At which biaxial strain in the (111) plane does the minimum optical phonon frequency of TiCoSb (half-Heusler) reach 241 cm⁻¹, within 1 cm⁻¹? To answer this I ran calculations with PBEsol in VASP. The calculations can only be carried out at -3, -2, -1 and 0 %, so the answer is limited to these settings.

The starting point was −3 %, where the result was 248 cm⁻¹. With the extreme setting of the first run giving too high a result, every remaining candidate lay on a single side of it. Of these, −1 % was tried next, and the calculation returned 241 cm⁻¹. As this is within the tolerance, no further runs were needed. The search took two runs in total.